### Which of the crystals of space group Cmmm has the required shear modulus

Using PET-OMat-S in UPET 0.3.1, we calculate the shear modulus of 11 crystals of space group Cmmm one by one until we find a value within 3 GPa of 31 GPa. For each candidate we already have the volume per atom from previous calculations, as listed here:

```
candidate  volume per atom (Å³)
WMoO6                      15.4
GeSnO4                     11.2
Fe2Ni9Pt                   11.4
Nb3MoO8                    12.4
ZrInCdNi2                  17.4
Al4Ni3Pt                   12.7
Al4SbAs2P                  19.3
TaNbO4                     12.2
TiSiO4                      9.4
Fe2NiW2                    12.8
ZrHf2VO8                   12.2
```

Earlier results for crystals of space group Cmmm show that those with a larger volume per atom mostly have a lower shear modulus. We use this to guide the choice of the next candidate.

1. Starting with ZrHf2VO8, we obtain 98 GPa.
2. That is above the target, so the next candidate should have a larger volume per atom: ZrInCdNi2, whose volume per atom is 17.4 Å³. It gives 33 GPa.

That result is within the tolerance, so this crystal is the one sought.